## Finding the biaxial strain in the (100) plane that gives Zn4Cd4Te7S (Cm) a target density

Using PBE in the unnamed code, the biaxial strain in the (100) plane was adjusted from run to run to bring the density of Zn4Cd4Te7S (Cm) to 5.36 g/cm³, within 0.01 g/cm³. The available settings are limited to -2, -1, 0, +1 and +2 %.

The search begins at 0 %, which yields 5.41 g/cm³. It is known that stretching a crystal usually lowers its density. As the value at this point was too high, +1 % was chosen next and returned 5.36 g/cm³. The result falls within the tolerance, which completes the search.